Task: find the biaxial strain in the (001) plane at which the volume per atom of Sr2CaMgCu4Sb4 (C2/m) reaches 23.541 Å³ within 0.030 Å³, using r2SCAN calculations in the unnamed code. Runs can be made at -1, -0.5, 0, +0.5 and +1 % only.

First, at 0 %, the result is 23.719 Å³.
The current value is too high. As stretching a crystal usually gives it more volume, -1 % is the setting to try next. It gives 23.383 Å³.
Drawing a straight line through the last two results gives roughly -0.53 %. The closest setting, -0.5 %, yields 23.552 Å³.
The result is close enough to 23.541 Å³, so the search is complete after three runs.